Which biaxial strain in its plane gives ScAlCl6 (single layer) a mean nearest-neighbour distance of 2.353 Å, within 0.001 Å? We address this with PBEsol calculations in VASP. Calculations are available only at 0, +0.75, +1.5 and +3 %.

At 0 %, the first calculation yields 2.346 Å. The result to date is too low. The next step follows from the fact that stretching a crystal usually moves its atoms apart. Setting +1.5 % gives 2.353 Å. With this result inside the tolerance, the search stops.